Screening films that contain gallium by electron affinity

Goal: an electron affinity of 3.768 eV, within 0.080 eV, among 14 films that contain gallium. Candidates are calculated singly with HSE06 in VASP. All calculations start from structures that had been relaxed with r2SCAN. Previous calculations supply the band gap for all candidates. They are collected in the following table.

| candidate | crystal structure | film | band gap (eV) |
|---|---|---|---|
| Ga2BAs3(11-20) | P3m1 | 7.7 Å | 1.431 |
| ScAl2GaO6(10-10) | P-3m1 | 8.2 Å | 4.068 |
| Al3Ga2As5(11-20) | R3m | 6.0 Å | 0.940 |
| Al2GaInSb4(010) | Cm | 8.8 Å | 1.343 |
| YAl2GaN4(010) | C2/m | 6.1 Å | 2.090 |
| GaIn2Sb2As(11-20) | P3m1 | 6.6 Å | 0.807 |
| Sc5GaN6(010) | C2/m | 9.4 Å | 2.058 |
| GaAs(001) | Pa-3 | 3.5 Å | 2.377 |
| Al3GaBiAs3(11-20) | R3m | 4.1 Å | 2.298 |
| GaInSb2(100) | Pmn2_1 | 8.9 Å | 1.256 |
| GaIn2Sb3(010) | Imm2 | 20.3 Å | 0.813 |
| AlGa3PN3(010) | Cm | 8.3 Å | 2.296 |
| Ga3In2As5(010) | Cm | 4.1 Å | 2.257 |
| GaIn4As5(11-20) | R3m | 4.2 Å | 2.222 |

Earlier results for films that contain gallium show that those with a larger band gap mostly have a smaller electron affinity. This guides the choice of the next candidate.

We start with Ga3In2As5(010) and obtain 3.329 eV.

The result is too low. With a smaller band gap of 2.058 eV, Sc5GaN6(010) is next and gives 1.982 eV.

The step to Sc5GaN6(010) went the wrong way, contrary to the rule of thumb. The band gap is only part of the picture. To bring the value up toward the target, we try a smaller band gap. GaIn2Sb3(010), at 0.813 eV, gives 3.970 eV.

A straight line through the last two results puts the target at a band gap of about 0.940 eV. Of the remaining candidates, Al3Ga2As5(11-20) comes nearest, at 0.940 eV, and gives 4.741 eV.

For Al3Ga2As5(11-20), the result lies further from the target than before. This shows that the band gap does not determine everything. Since the value exceeds the target, the next candidate should have a larger band gap. The calculation for Al2GaInSb4(010), whose band gap is 1.343 eV, gives 3.788 eV.

This is the crystal sought. It was found after five runs.